The goal is a band gap of 0.21 eV, within 0.05 eV, among 13 crystals of space group Cm. The candidates are calculated one by one with PBE+D3 in CP2K. We start from the formation energy of each candidate, which earlier calculations provide, as shown in the following table.

| candidate | formation energy (eV/atom) |
|---|---|
| AlGa2InS6 | −0.76 |
| Bi6Te4Se3S2 | −0.30 |
| Bi4TeSe3S2 | −0.35 |
| AlGa2InO6 | −1.97 |
| Zn3CdHg2Se6 | −0.48 |
| Ga4In2AsN5 | −0.19 |
| Hg3SeS2 | −0.20 |
| AlGa2InSe6 | −0.54 |
| Al2InAsP2 | −0.47 |
| GePb3C2 | 1.20 |
| Si7Ge3C4 | 0.21 |
| Ga3In3Sb5As | −0.16 |
| GeSn2Sb | 0.08 |

Among crystals of space group Cm, a higher formation energy has mostly gone together with a smaller band gap in earlier results. We use this to choose the next candidate.

A first calculation for Bi4TeSe3S2 gives a band gap of 0.29 eV. Because the result is too high, we choose Bi6Te4Se3S2 next, whose formation energy of −0.30 eV/atom is higher. Its value is 0.21 eV. This crystal therefore fulfils the search, which ends after two runs.